**Finding the strain along [001] under uniaxial stress that gives B2PN (P-4m2) a target band gap**

Using optB88-vdW in SIESTA 5.4.2, we looked for the strain along [001] under uniaxial stress at which the band gap of B2PN (P-4m2) equals 0.86 eV to within 0.01 eV. Because runs can only be done at 0, +1.5, +3 and +4.5 %, the question has to be settled at one of these settings.

Starting from 0 %, the result is 0.74 eV. The first run used the setting at the very end of the range, and its result came out too low. That leaves only the settings on one side of it, so the next run used +3 %, which gave 0.83 eV. The linear estimate from the last two runs is about +4.0 %. The closest setting we can use is +4.5 %, which yields 0.86 eV. That is close enough to the target of 0.86 eV, and no further runs are needed.